Tuning the maximum zone-centre vibration frequency of GaCuS2 (I-42d) through the share of S replaced by Te

At which share of S replaced by Te does the maximum zone-centre vibration frequency of GaCuS2 (I-42d) come to 348.7 cm⁻¹, within 6.0 cm⁻¹? Calculations with HSE12s in the unnamed plane-wave code answer this. No values are stored for settings other than 0, 25, 50, 75 and 100 %.

A first calculation at 100 % yields 210.5 cm⁻¹.
Starting from an end of the range produced a value that was too low, so all remaining candidates lie on one side. Next in line is 50 %, with a result of 334.7 cm⁻¹.
The last step went the right way but not far enough, so the next run goes further, to 25 %. It gives 349.4 cm⁻¹.
That result is close enough to 348.7 cm⁻¹, and the search stops after three runs.